Adjusting biaxial strain in the (0001) plane to reach a target minimum direct gap in Zr3Si3N8 (R3)

For Zr3Si3N8 (R3), we look for the biaxial strain in the (0001) plane that gives a minimum direct gap of 2.486 eV within 0.010 eV. The minimum direct gap is calculated with PBEsol, using VASP. Only the following settings can be used in a run: -4.5, -3, -1.5 and 0 %.

Starting at −4.5 %, the calculation gives 2.639 eV.
The result of the first run, made at the edge of the range of settings, was above the target. This leaves settings on one side only. Of these, −1.5 % is run next, with the result 2.484 eV.
No further runs are needed, because this value is within the tolerance. In total, the search took two runs.
If we interpolate between the runs, the setting for exactly 2.486 eV is about −1.54 %.